### Selection of crystals that contain niobium with a given formation energy

Among 14 crystals that contain niobium, a crystal with a formation energy within 0.1000 eV/atom of -3.1074 eV/atom is sought. Each candidate is calculated in turn with PBE, using SIESTA. Values of the mean nearest-neighbour distance for all candidates were available from earlier calculations and are collected below.

```
candidate   structure  mean nearest-neighbour distance (Å)
LiNbF6            R-3                                1.940
Nb3Ga           Pm-3n                                2.674
Ta2NbN3         P-62m                                2.090
NbAl3          I4/mmm                                2.727
Nb3Ir           Pm-3n                                2.659
HfTiNbN3         P3m1                                2.191
TaNbO4           Cmmm                                2.032
NbN           WC type                                2.239
Nb3Si      Cu3Au type                                2.882
Hf4NbN5          R-3m                                2.254
KLiNb2O6           R3                                2.000
Hf2NbGeO8        C2/m                                2.137
Ta3Nb4P7         C2/m                                2.488
TaNb2WC4          R3m                                2.217
```

Among crystals that contain niobium, a larger mean nearest-neighbour distance has mostly gone with a higher formation energy in earlier results, and the search uses this as a guide. A first calculation for Ta3Nb4P7 gives -0.6195 eV/atom. This lies above the target. With its smaller mean nearest-neighbour distance of 1.940 Å, LiNbF6 is calculated next and gives -3.2434 eV/atom. A linear estimate from the last two results places the target near a mean nearest-neighbour distance of 1.968 Å. The closest remaining candidate is KLiNb2O6, at 2.000 Å, with -2.5993 eV/atom. The search produced no match. Its rule and the results obtained narrow the required mean nearest-neighbour distance to between 1.940 Å and 2.000 Å, and no candidate still untested lies in that range. Of the crystals computed, LiNbF6 gave the closest value, -3.2434 eV/atom.